Out of 13 crystals that contain gallium, the aim was to find one with a band gap of 3.16 eV, allowing 0.09 eV. Candidates were calculated one after another with PBE in VASP 6.6.1. The mean nearest-neighbour distance of each candidate was already known from earlier calculations and is listed below.

```
candidate,structure,mean nearest-neighbour distance (Å)
LaNdCrGa6,F-43m,2.68
Al3Ga3In2N8,Cm,1.95
Ga6AsP5,C2,2.39
Al5Ga3N8,Cm,1.91
TiAl2GaSb4,P-4m2,2.70
AlGa3P4,Cm,2.38
Sc2Ga3InN6,P3m1,2.20
Ga3Sb2P,Imm2,2.49
GaAuBi2,P3m1,2.79
Cs2GaAgCl6,P-3m1,2.71
La3Ga,Cu3Au type,3.50
GaMoSi,P3_212,2.59
Al4GaSb5,Cm,2.70
```

The choice was guided by earlier results for crystals that contain gallium: among them, a larger mean nearest-neighbour distance mostly came with a smaller band gap.

For the first candidate, Ga3Sb2P, the calculation gave 0.00 eV. The last value fell short of the target, so Al5Ga3N8, with its smaller mean nearest-neighbour distance of 1.91 Å, was calculated next, giving 3.11 eV. This crystal met the target within the tolerance, and the search ended after two runs.